### Finding the biaxial strain in the (010) plane at which WMoN2 (Pmm2) reaches a target mean nearest-neighbour distance

For WMoN2 (Pmm2), we look for the biaxial strain in the (010) plane that brings the mean nearest-neighbour distance to 2.1842 Å, allowing a deviation of 0.0005 Å, and we do so by running SevenNet-0 calculations in SevenNet 0.13.0. The only settings at which we can run the calculation are -2, -1, 0, +1 and +2 %.

We begin at 0 %, where the calculation yields 2.1828 Å. To correct a value that is too low, we use the fact that stretching a crystal usually moves its atoms apart. It points to +2 % as the next setting, for which we find 2.1889 Å.

Since the target falls between the values found at 0 % and +2 %, the next run is at +1 %, in between, and it yields 2.1854 Å. The target of 2.1842 Å falls between the results for 0 % and +1 %, two adjacent settings, and neither is close enough to count. We therefore report the closer one, +1 %, with 2.1854 Å, and note that a linear estimate puts the target at about +0.5 %.